## Selecting from crystals that contain yttrium by band gap

The question here is which of 11 crystals that contain yttrium has a band gap of 2.03 eV, within 0.20 eV. The band gap is calculated one candidate at a time with r2SCANh in VASP 6.6.1. Structural relaxation had been done separately, with r2SCAN, prior to the calculations reported here.

For all candidates, the mean atomic mass is known in advance. The values are as follows.

```
candidate       structure  mean atomic mass (u)
YCuS2               P-4m2                  54.1
YZn2InSi2N6            P1                  39.6
Y2Al3B3N8              Pm                  25.2
LaYSi2O7               C2                  36.0
YZnSiN3                Cc                  37.4
LaYAl2O6            P-3m1                  37.8
Y2Si2O7              C2/m                  31.5
YSc2InN4             C2/m                  43.7
YTlS2                R-3m                  89.4
YNiSb        half-Heusler                  89.8
Y2ScN3               Immm                  44.1
```

Earlier results for crystals that contain yttrium show that those with a higher mean atomic mass mostly have a smaller band gap. This guides the choice of the next candidate. The search begins with Y2ScN3. Its calculated band gap is 1.07 eV. That is below the target, so we choose Y2Si2O7, whose mean atomic mass of 31.5 u is lower. It gives 6.31 eV. A straight line through the last two results places the target at a mean atomic mass of about 41.8 u. The closest remaining candidate is YSc2InN4 (43.7 u), which gives 1.98 eV. Since this is within the tolerance of the target, no further crystals need to be examined.